Calculations at the PBE level in VASP were used to locate the biaxial strain in the (001) plane at which MgZn5O6 (Cm) attains a mean nearest-neighbour distance of 1.984 Å, to within 0.001 Å. Runs can be carried out only at -2.25, -1.5, -0.75 and 0 %, with no intermediate settings.

The search starts at 0 % with a result of 1.996 Å. With the current value too high, the choice of the next setting follows from the fact that stretching a crystal usually moves its atoms apart. Accordingly, -0.75 % is calculated next and yields 1.992 Å. A straight line through the last two runs reaches the target at about -2.25 %. The nearest available setting is -2.25 %, which gives 1.984 Å. The result lies close enough to 1.984 Å to fall within the tolerance, and no further runs are needed.

A full record of these runs, arranged in the order in which they were performed, is given in the table that follows.

| strain (%) | mean nearest-neighbour distance (Å) |
|---|---|
| 0 | 1.996 |
| -0.75 | 1.992 |
| -2.25 | 1.984 |